A crystal with a surface energy of 0.89 J/m², within a tolerance of 0.04 J/m², is sought among 14 films with (11-20) faces that contain germanium. Calculations are performed one crystal at a time, with PET-MAD-S 1.6 in UPET 0.3.1.

The following values of mean nearest-neighbour distance were taken from earlier calculations on the candidates.

```
candidate          crystal structure    film  mean nearest-neighbour distance (Å)
Ge3Pb(11-20)                    P3m1  10.5 Å                                2.566
Si2GeSnC2(11-20)                P3m1   3.5 Å                                1.921
GeSn2Te2Se(11-20)               P3m1   8.5 Å                                2.790
BeGeAs2(11-20)                  P3m1   9.5 Å                                2.282
GeSn4Te5(11-20)                 R-3m   4.4 Å                                2.895
GeTe(11-20)                      R3m   4.2 Å                                2.774
MgGeN2(11-20)                    R3m   9.6 Å                                1.851
Li2MgGe2Sn(11-20)                R3m   9.0 Å                                2.677
Ge2PbC(11-20)                  P-6m2   3.9 Å                                2.106
GePb4C3(11-20)                  P3m1   9.8 Å                                2.312
CaGe2(11-20)                  P6_3mc   6.0 Å                                2.628
SnGeSiC(11-20)                   R3m   5.7 Å                                2.038
CaAl2Ge2(11-20)                P-3m1   4.2 Å                                2.600
MoGeO2(11-20)                   R-3m   4.2 Å                                2.026
```

Earlier results for films with (11-20) faces that contain germanium show that those with a larger mean nearest-neighbour distance mostly have a lower surface energy. This is used to guide the choice of candidates.

The search begins with CaAl2Ge2(11-20), giving 0.94 J/m². As the last result is too high, Li2MgGe2Sn(11-20), with a larger mean nearest-neighbour distance (2.677 Å), was calculated next and gave 0.67 J/m². Joining the last two results by a straight line, the target corresponds to a mean nearest-neighbour distance of approximately 2.614 Å. The calculation for CaGe2(11-20), the nearest remaining candidate at 2.628 Å, gave 0.89 J/m². This is within the tolerance of the target, so this crystal is the one sought, and the search was ended after three runs.